Which of 12 crystals that contain lanthanum has a Debye temperature of 617.5 K, within 10.0 K? Calculations with MACE-MPA-0 in MACE, one candidate at a time, can find out. For every candidate, the mean atomic mass is known in advance, as follows.

```
candidate           mean atomic mass (u)
CaLa2TiO6 (P2_1/c)                    46
La3Si2N3O4 (Immm)                     48
LaTiPb (P6_3/mmc)                    131
LaSc2GaO6 (R3)                        39
La4Zr3O12 (R-3)                       54
LaYNb2O8 (C2)                         45
LaMg2TaO6 (C2/m)                      46
LaGeNO2 (Pmma)                        52
La2AgIrSb2 (R3m)                     137
CaLaTi2O6 (Fm-3m)                     37
La3Sb2S (P-3m1)                      115
La4BiSbO4 (P4/mmm)                    95
```

Among crystals that contain lanthanum, a higher mean atomic mass has mostly gone together with a lower Debye temperature in earlier results, and that pattern guides the search.

A calculation for La4BiSbO4 opens the search and yields 245.7 K. Since the value is below the target, LaSc2GaO6 follows, its mean atomic mass of 39 u being lower. It returns 493.0 K. To bring the value up, a crystal with a lower mean atomic mass is chosen: CaLaTi2O6, at 37 u. It gives 622.8 K. That matches the target of 617.5 K, so this crystal is the one sought.